Using PBEsol in Quantum ESPRESSO, we determine the pressure at which YGa2N3 (Cm) attains a minimum direct gap of 1.46 eV, to within 0.01 eV. We compute this quantity only at 0, 2.5, 5 and 7.5 GPa.

A first calculation at 7.5 GPa gives 1.55 eV. Because the first run sits at an extreme setting and its value exceeds the target, every remaining candidate lies on one side. The next run uses 5 GPa and yields 1.45 eV. With this value inside the tolerance around the target of 1.46 eV, the search concludes.